Which pressure brings the volume per atom of WSnO5 (I4mm) to 17.0 Å³? We accept anything within 0.1 Å³. To find out, we run PET-OMat-S in UPET. The catch is that runs exist for 0, 3, 6 and 12 GPa and for nothing in between.

We start at 0 GPa. The result is 19.3 Å³. The value came out too high. What we know is that pressure lowers the volume per atom. So 6 GPa is the sensible next step. It gives 18.1 Å³. A linear estimate from the last two points puts the target near 11.5 GPa. We run at 12 GPa, the closest available setting. That gives 16.9 Å³. That is close enough to the target. The search took three runs.

Below is the full list of runs. Each row is one run, in the order it was made.

```json
[
  {"pressure (GPa)": 0, "volume per atom (Å³)": 19.3},
  {"pressure (GPa)": 6, "volume per atom (Å³)": 18.1},
  {"pressure (GPa)": 12, "volume per atom (Å³)": 16.9}
]
```